Using r2SCAN in the unnamed plane-wave code, we will calculate the minimum direct gap of 10 crystals of three elements one by one until we find one at 5.5 eV, allowing a deviation of 0.2 eV.

From earlier calculations we already know the volume per atom of each candidate. The table lists them.

| candidate | structure | volume per atom (Å³) |
|---|---|---|
| Cs2ZrBr6 | Fm-3m | 36.90 |
| GeSn2Te3 | P-3m1 | 30.49 |
| Cs4Au6S5 | P31m | 33.44 |
| CdSiAs2 | I-42d | 23.95 |
| CsSnBr3 | cubic perovskite | 39.54 |
| ScAl5N6 | P3m1 | 11.03 |
| MgBe2N2 | P-3m1 | 7.57 |
| CaTiO3 | Amm2 | 11.60 |
| ScIn5N6 | P3m1 | 15.38 |
| Mg4TeS3 | Pm | 25.05 |

Among crystals of three elements, those with a larger volume per atom have mostly shown a smaller minimum direct gap in earlier results. That rule guides the choice here. The first candidate is CsSnBr3, and its minimum direct gap comes out as 0.7 eV. Because the result is too low, we choose ScAl5N6, whose volume per atom of 11.03 Å³ is smaller. Its result is 3.4 eV. That falls short, so the next candidate is MgBe2N2, with a smaller volume per atom of 7.57 Å³. Its result is 5.8 eV. So far the search has not found a match. From the results and the rule that guided the search, the crystal we want should have a volume per atom between 7.57 Å³ and 11.03 Å³, yet none of the remaining candidates falls in that range. The closest result came from MgBe2N2, with 5.8 eV.